### Biaxial strain in the (001) plane as a means to set the volume per atom of Ti2Ta5Ru7 (P4/mmm)

At which biaxial strain in the (001) plane does the volume per atom of Ti2Ta5Ru7 (P4/mmm) come to 15.506 Å³, within 0.010 Å³? This is answered with PET-OMat-S in UPET. The calculations cover only the settings -0.75, 0, +0.75 and +1.5 %.

At 0 %, the first run gives 15.599 Å³. The result so far is too high. Since stretching a crystal usually gives it more volume, the next setting is -0.75 %. It gives 15.501 Å³. With this, the target is reached. Two runs were needed in total. Between the runs, an interpolation gives -0.712 % as the setting for exactly 15.506 Å³.